**Search among sheets that contain chlorine for a target minimum direct gap**

The aim is to find, among 10 sheets that contain chlorine, one with a minimum direct gap of 4.027 eV, within 0.100 eV. Candidates are calculated one by one with LDA in CP2K. Candidates and their mean nearest-neighbour distance, from prior calculations:

| candidate | form | mean nearest-neighbour distance (Å) |
|---|---|---|
| ZnCdBr2Cl2 | 2 layers | 2.521 |
| AlClO | single layer | 1.991 |
| YTeCl | single layer | 2.832 |
| Mg2ZnCl6 | 2 layers | 2.444 |
| ZnCl2 | single layer | 2.422 |
| ZnHgCl4 | single layer | 2.468 |
| MgCdCl4 | 2 layers | 2.524 |
| SbTeCl | single layer | 2.874 |
| ZrCl2 | single layer | 2.572 |
| BiSbCl6 | single layer | 2.660 |

For sheets that contain chlorine, previous results link a larger mean nearest-neighbour distance to a smaller minimum direct gap in most cases, which informs the next choice.

First calculated: ZrCl2, at 0.540 eV. To bring the value up, AlClO is taken next, with a smaller mean nearest-neighbour distance of 1.991 Å. It gives 6.436 eV. Too high. The next choice is ZnCl2, whose mean nearest-neighbour distance is larger at 2.422 Å. It yields 4.736 eV. This is too high, so the next candidate has a larger mean nearest-neighbour distance: MgCdCl4, with 2.524 Å. It gives 3.997 eV. This crystal meets the criterion, so no further candidates are checked.